The aim is to find the share of Zr replaced by Ti at which ZrRe2 (P6_3/mmc) has a mean nearest-neighbour distance of 2.717 Å, within 0.004 Å. The mean nearest-neighbour distance is calculated with PBEsol in the unnamed code. Runs are possible only at the following settings: 0, 25, 50, 75 and 100 %.

At 100 %, the first calculation yields 2.662 Å. Because the starting setting lies at the edge of the range and its result is too low, the remaining settings all lie on one side. Of these, 75 % is run next and yields 2.679 Å. A straight line through the two latest results gives about 19 %. The nearest setting that can be used is 25 %. It gives 2.717 Å. This meets the target of 2.717 Å within the tolerance, and the search is complete after three runs.